In this example we ask which of 11 crystals with the cubic perovskite structure has a lattice parameter a of 4.917 Å, within 0.090 Å. The lattice parameter a is calculated for one candidate at a time, using PBEsol in GPAW 26.7.0.

The table below gives the mean atomic mass of each candidate, which is known in advance.

```
candidate,mean atomic mass (u)
CdCoO3,43.87
CsPbI3,144.16
RbGeI3,107.76
TiPbSe3,98.40
LaTiO3,46.95
LaCrO3,47.78
AgMoO3,50.36
LaFeS3,58.19
YAlO3,32.78
MgHgF3,56.38
SrGeS3,51.29
```

Earlier results for crystals with the cubic perovskite structure show that those with a higher mean atomic mass mostly have a larger lattice parameter a. We use this trend to guide our choice. To begin with, we calculate SrGeS3 and find a lattice parameter a of 4.756 Å. This is too low, so we next choose a crystal with a higher mean atomic mass: LaFeS3, whose mean atomic mass is 58.19 u. It gives 4.515 Å. Here the rule of thumb fails: the result for LaFeS3 is further from the target. The mean atomic mass is a useful guide, but not a complete one. We are below the target, so we look for a higher mean atomic mass. The choice falls on TiPbSe3, with 98.40 u, which gives 4.935 Å. This crystal therefore meets the target of 4.917 Å, and the search is complete. It took three runs.